Here the task is to find, among 12 crystals of the Cu3Au type, a crystal with a Debye temperature of 398.03 K, within 9.00 K. The Debye temperature is calculated in GPAW 26.7.0 with LDA, candidate by candidate.

For each candidate the volume per atom is already known from earlier work of this kind and appears in the table that follows.

```json
[
  {"candidate": "InAg3", "volume per atom (Å³)": 17.04},
  {"candidate": "Ni3Sn", "volume per atom (Å³)": 11.99},
  {"candidate": "LaPd3", "volume per atom (Å³)": 17.46},
  {"candidate": "NiW3", "volume per atom (Å³)": 14.04},
  {"candidate": "Pd3Ru", "volume per atom (Å³)": 13.86},
  {"candidate": "CdAu3", "volume per atom (Å³)": 17.15},
  {"candidate": "YPd3", "volume per atom (Å³)": 16.18},
  {"candidate": "ScPd3", "volume per atom (Å³)": 14.85},
  {"candidate": "BaIn3", "volume per atom (Å³)": 28.36},
  {"candidate": "Pd3Sn", "volume per atom (Å³)": 15.28},
  {"candidate": "Al3Rh", "volume per atom (Å³)": 13.92},
  {"candidate": "CuAu3", "volume per atom (Å³)": 15.54}
]
```

Among crystals of the Cu3Au type, a larger volume per atom has mostly gone together with a lower Debye temperature in earlier results, and the choice of candidates follows this trend. For Pd3Sn, the first candidate, the calculated Debye temperature is 327.78 K. This is too low, so a crystal with a smaller volume per atom comes next: Ni3Sn, with a volume per atom of 11.99 Å³. It gives 445.09 K. A straight line through the last two results suggests a volume per atom near 13.31 Å³. Pd3Ru, at 13.86 Å³, is the nearest remaining candidate and yields 399.18 K. This meets the target: Pd3Ru gives 399.18 K, close enough to 398.03 K.